## Finding the biaxial strain in the (001) plane that gives SrCaAl4Si4 (P2/m) the wanted mean nearest-neighbour distance

I want to know at what biaxial strain in the (001) plane the mean nearest-neighbour distance of SrCaAl4Si4 (P2/m) comes to 2.6275 Å, within 0.0030 Å, and I determine this from PBE calculations run in VASP 6.6.1. I can run the calculation at -3, -2, -1 and 0 % and at no other setting.

My first setting was -2 %, which gives 2.6028 Å. It is known that stretching a crystal usually moves its atoms apart. The value I have is too low, so I stepped to -1 % on the appropriate side and obtained 2.6182 Å. From the last two runs, a linear estimate points to about -0.4 %, so I chose 0 % as the nearest available setting. It gives 2.6336 Å. Conclusion: no available setting gives 2.6275 Å within tolerance. The results for -1 % and 0 %, which sit next to each other, fall on either side of it. 0 % comes closest with 2.6336 Å. Interpolating linearly between the two, I expect the target at about -0.4 %.

The table below lists every run described above, in the order I made them.

\begin{tabular}{lr}
\hline
strain (\%) & mean nearest-neighbour distance (Å) \\
\hline
-2 & 2.6028 \\
-1 & 2.6182 \\
0 & 2.6336 \\
\hline
\end{tabular}